### Finding the biaxial strain in the (001) plane that gives Li2CuS2 (P-4m2) a chosen volume per atom

Using PBE in VASP, we look for the biaxial strain in the (001) plane at which Li2CuS2 (P-4m2) has a volume per atom of 17.363 Å³, give or take 0.050 Å³. Only the settings -3, -1.5, 0, +1.5 and +3 % can be used for runs.

Our first setting is 0 %. The result is 17.128 Å³. The next run uses +1.5 %. It was chosen because the value so far is too low and because stretching a crystal usually gives it more volume. The result is 17.381 Å³. Since this is close enough to 17.363 Å³, within the tolerance, no further runs are needed. The search took two runs in total.